Consider SrO (rock salt). Calculations with PBEsol in Quantum ESPRESSO 7.5 are used to find the pressure at which its entropy at 298 K equals 24.9 J/(K·mol of atoms), to within 0.2 J/(K·mol of atoms). We are restricted to the settings 0, 3, 6, 9 and 12 GPa, and no other runs can be performed.

The first run, at 0 GPa, gives 27.5 J/(K·mol of atoms). With the first setting taken from one end of the range, the value it gives is too high, and so the search can only continue in one direction. Moving on to 3 GPa, we obtain 26.5 J/(K·mol of atoms).

The straight line through the two latest runs meets the target at about 7.8 GPa. Taking the nearest available setting, 9 GPa, we find 24.9 J/(K·mol of atoms). That is close enough to 24.9 J/(K·mol of atoms) to meet the tolerance, and the search is therefore finished.